## Selecting a crystal with a target density from crystals that contain phosphorus

The question addressed here is which of 12 crystals that contain phosphorus has a density of 4.89 g/cm³, within 0.20 g/cm³. The density is calculated with PBEsol in VASP for one candidate at a time. Already known for each candidate is the mean atomic mass, which the following table lists.

| candidate | mean atomic mass (u) |
|---|---|
| Ca3Zn4P4 (Immm) | 46 |
| In4B2Sb3P3 (P3m1) | 78 |
| Al6PN5 (Cm) | 22 |
| TiP2S6 (Fdd2) | 34 |
| K3PCl6 (Fm-3m) | 36 |
| Ga6Sb2AsP3 (P3m1) | 69 |
| B5As2P3 (Imm2) | 30 |
| TiMoP2 (Imm2) | 51 |
| B2SbP (P-4m2) | 44 |
| Al5GaP3N3 (Cm) | 28 |
| CaAlPO (P6_3mc) | 29 |
| AuBiP2O7 (C2) | 53 |

Earlier results for crystals that contain phosphorus show that those with a higher mean atomic mass mostly have a higher density, and this trend guides the choice of candidates.

The search opens with CaAlPO, for which the density comes to 2.74 g/cm³. The result lies below the target, so the next candidate should have a higher mean atomic mass. This is AuBiP2O7, whose mean atomic mass is 53 u, and it yields 6.22 g/cm³. From a straight line through the last two results, the target should correspond to a mean atomic mass of roughly 44 u, and the nearest remaining candidate, B2SbP with 44 u, gives 5.00 g/cm³. With this result, the crystal in question is identified as the one that was sought, after three runs in total.